## Screening crystals that contain arsenic by minimum direct gap

Our target is a minimum direct gap of 2.846 eV, within 0.080 eV, among 13 crystals that contain arsenic. The minimum direct gap is calculated one crystal at a time with PBE in VASP. We start from known values. Earlier calculations give the following formation energies:

| candidate | formation energy (eV/atom) |
|---|---|
| Al8AsP7 (R3m) | -0.61 |
| Li2NbAsO6 (R3) | -2.04 |
| Al2Ga2AsP3 (Amm2) | -0.49 |
| SiSbAsO7 (P6_3) | -1.50 |
| GaAs (zinc blende) | -0.35 |
| CsBa2AsCl2 (P-6m2) | -1.72 |
| GaInAsP (Pmc2_1) | -0.29 |
| B4SbAs2P (P-42m) | 0.06 |
| CaZnAsI (Pmm2) | -0.75 |
| OsAsP (Pmn2_1) | -0.37 |
| Al3In2As4P (Cm) | -0.39 |
| Na2AsH2Cl (Pm) | -0.58 |
| Al2InSb2As (Cm) | -0.21 |

Earlier results for crystals that contain arsenic show that those with a higher formation energy mostly have a smaller minimum direct gap. We use this to guide the choice.

We begin with CsBa2AsCl2, which gives 1.055 eV.

The value is too low. Going to a lower formation energy, the next candidate is Li2NbAsO6 at -2.04 eV/atom, giving 2.873 eV.

This is the crystal we were looking for, found after two runs.